Tuning the minimum optical phonon frequency of Mg2Sn (antifluorite) by pressure

At which pressure does Mg2Sn (antifluorite) have a minimum optical phonon frequency of 196.23 cm⁻¹, to within 0.70 cm⁻¹? We address this with PBEsol calculations in GPAW 26.7.0. Runs were possible only at the settings 0, 0.5, 1 and 2 GPa.

Run one is at 0 GPa, with a result of 192.37 cm⁻¹.

Since the first setting lies at one end of the range, a result that is too low leaves only one side open. The search moves to 1 GPa. This run gives 199.90 cm⁻¹.

A linear estimate from the last two points puts the target near 0.51 GPa. We run at 0.5 GPa, the closest setting available. The result is 196.21 cm⁻¹.

This value meets the target of 196.23 cm⁻¹ within the tolerance. The search is complete.

All runs are collected in the following table. They appear in the order in which they were carried out.

| pressure (GPa) | min. optical phonon at Γ (cm⁻¹) |
|---|---|
| 0 | 192.37 |
| 1 | 199.90 |
| 0.5 | 196.21 |